# Finding the biaxial strain in the (010) plane that gives WMo (Cmmm) a target volume per atom

We look for the biaxial strain in the (010) plane at which WMo (Cmmm) has a volume per atom of 16.15 Å³, within 0.03 Å³, and run PBE calculations in VASP to find it. For this question, the data set offers runs at -2, -1, 0, +1 and +2 % and nowhere else.

A first run at 0 % returns 15.99 Å³. The value so far is too low. Since stretching a crystal usually gives it more volume, the search moves to +1 %, which gives 16.17 Å³. With this result inside the tolerance, the search is complete.